This memo describes a search for the biaxial strain in the (001) plane at which In2SeS (Pmn2_1) has a density of 5.502 g/cm³, with a tolerance of 0.010 g/cm³. The calculations use r2SCAN in VASP 6.6.1. Calculations are available only at the following settings: -1.6, -0.8, 0, +0.8 and +1.6 %.

An initial run is made at 0 % and gives 5.356 g/cm³. The value so far is too low. Since stretching a crystal usually lowers its density, the next run uses −0.8 %, which gives 5.429 g/cm³. The linear estimate based on the last two runs is approximately −1.60 %. The closest setting that can be used is −1.6 %, and it yields 5.502 g/cm³. The result agrees with the target of 5.502 g/cm³ within the tolerance, so no further runs are needed.